Screening crystals with the cubic perovskite structure for a target lattice parameter a

To find a crystal among 8 crystals with the cubic perovskite structure whose lattice parameter a equals 3.943 Å within 0.080 Å, we calculated the lattice parameter a candidate by candidate using PBE+D3(BJ) in CP2K. Each candidate's mean atomic mass was known beforehand and is given in the table below.

| candidate | mean atomic mass (u) |
|---|---|
| CsPbI3 | 144.2 |
| CsCaF3 | 46.0 |
| CsCaH3 | 35.2 |
| NaMgF3 | 20.9 |
| CsPbF3 | 79.4 |
| CsPbBr3 | 116.0 |
| CsMgF3 | 42.8 |
| KMgF3 | 24.1 |

Earlier results for crystals with the cubic perovskite structure link a higher mean atomic mass to a larger lattice parameter a in most cases, and this tendency served as a guide in choosing among them. The initial calculation, for CsCaF3, gives 4.561 Å. As the value lies above the target, the search continued with KMgF3, which has a lower mean atomic mass of 24.1 u and gives 4.019 Å. With agreement within the tolerance, this crystal is the one sought, found after two runs.